# A search among films with (100) faces for a prescribed electron affinity

The target is an electron affinity of 3.093 eV, within 0.200 eV, among 9 films with (100) faces. The electron affinity is obtained for one candidate at a time from optB88-vdW calculations in SIESTA. Prior to these calculations, all structures were relaxed with PBE.

Earlier calculations provide the band gap for each candidate, as given in the following table.

| candidate | crystal structure | film | band gap (eV) |
|---|---|---|---|
| SrCaH4(100) | Pmn2_1 | 5.6 Å | 3.56 |
| SiGeO4(100) | Cmmm | 9.2 Å | 2.09 |
| HfO2(100) | P4_2/nmc | 5.4 Å | 2.67 |
| Si2CN4(100) | Aea2 | 11.1 Å | 3.68 |
| In2SbAs(100) | P-4m2 | 6.8 Å | 0.35 |
| BaLaGaO4(100) | I4mm | 4.0 Å | 2.64 |
| Cd5TeSe4(100) | I-4m2 | 6.7 Å | 1.32 |
| HfGeO4(100) | Cmmm | 9.8 Å | 0.38 |
| NbVO4(100) | Imm2 | 4.0 Å | 0.28 |

Within films with (100) faces, earlier results show a smaller electron affinity mostly accompanying a larger band gap, which guides the selection.

A first calculation for SiGeO4(100) yields 5.861 eV.

With the value too high, Si2CN4(100) is chosen next for its larger band gap of 3.68 eV. Its result is 3.054 eV.

The result matches the target of 3.093 eV, so this is the crystal that was looked for.